# Search over share of Ti replaced by Hf for a chosen lattice parameter c in Ti (hcp)

The lattice parameter c of Ti (hcp) is to be brought to 4.6869 Å (tolerance 0.0010 Å) by varying the share of Ti replaced by Hf. Each run uses PET-OMat-S in UPET 0.3.1. The calculations can be done at 0, 2.78, 4.17 and 6.25 % and at no other settings.

Starting at 0 %, the result is 4.6575 Å. The starting setting was the end of the available range, and its value was too low. The search can move in one direction only. Next: 4.17 %, giving 4.6768 Å. The last two runs, joined by a straight line, put the target near 6.4 %. At 6.25 %, the nearest setting, the result is 4.6866 Å. That meets the target 4.6869 Å within tolerance. Search stopped after three runs.